My aim was to find a crystal among 9 crystals of space group Amm2 that contain phosphorus with a Young's modulus of 93.1 GPa, allowing a deviation of 3.0 GPa. Each candidate was calculated separately with PBEsol in VASP 6.6.1.

The following table shows the volume per atom of the candidates, as known from earlier calculations.

```
candidate   volume per atom (Å³)
HfPN3                       14.2
Ga2In2Sb3P                  29.2
VIn2PO8                     12.9
Al3InAs3P                   23.5
TiPN3                       12.7
ZrPN3                       14.5
AlIn3As3P                   26.1
Al2In2As3P                  24.7
Ga2In2AsP3                  23.3
```

My choice was guided by a trend in earlier results for crystals of space group Amm2 that contain phosphorus: those with a larger volume per atom mostly have a lower Young's modulus. I started with ZrPN3, which gave 153.2 GPa. This was too high, so I chose a crystal with a larger volume per atom next: Al2In2As3P, whose volume per atom is 24.7 Å³. It gave 86.2 GPa. I drew a straight line through my last two results, which reaches the target at a volume per atom of roughly 23.6 Å³. I therefore chose Al3InAs3P, whose volume per atom is 23.5 Å³, and got 94.6 GPa. That meets the target of 93.1 GPa within the tolerance, so this is the crystal I wanted, found after three runs.